For K (bcc), the goal is a lattice parameter a of 5.19 Å, with a tolerance of 0.05 Å. The setting to vary is the share of K replaced by Na, and each run is a PET-OMAD-S calculation in UPET. The available runs cover 0, 25, 50, 75 and 100 % and nothing in between.

At 75 %, the first calculation yields 4.44 Å. To see which way the value moves after a first result that is too low, we add a run at 25 % and obtain 4.95 Å.

A linear estimate from the last two results points to about 1 %. We run the nearest available setting, 0 %, and get 5.21 Å. With the target reached within the tolerance, no further runs are needed. In total the search took three runs.